# Memo: which of the crystals that contain zirconium meets the wanted formation energy

Out of 13 crystals that contain zirconium, I want one whose formation energy comes to -3.409 eV/atom within 0.100 eV/atom. The calculations use PBE in VASP 6.6.1, and I do them for one candidate at a time. The table below lists the volume per atom of each candidate from earlier calculations.

| candidate | volume per atom (Å³) |
|---|---|
| ZrGeO4 (P4/mmm) | 10.5 |
| ZrTiSi2 (Pmmn) | 16.7 |
| KLaZr2O6 (Pmma) | 14.2 |
| Zr4Ni3As8 (P-4m2) | 17.3 |
| Zr2HfO6 (Immm) | 11.1 |
| Zr3Co2Ge3 (Cmcm) | 16.5 |
| Ba2SrZr3O9 (P4/mmm) | 15.0 |
| LaZrNO2 (Pmma) | 14.6 |
| ZrCr6AlSn5 (P-6m2) | 16.7 |
| Ce3ZrO8 (Pm-3m) | 13.0 |
| CaZrIn10Rh2 (Pmmm) | 23.0 |
| ZrGa8 (I4/mmm) | 18.3 |
| ZrNb3Mo2N6 (P3m1) | 10.9 |

Earlier results for crystals that contain zirconium show that those with a larger volume per atom mostly have a higher formation energy. I used this to guide the choice. The first calculation, for KLaZr2O6, gives a formation energy of -3.239 eV/atom. Above the target, so next comes Ce3ZrO8, whose volume per atom is smaller at 13.0 Å³. It gives -3.420 eV/atom. That matches the target of -3.409 eV/atom, and the search ends after two runs.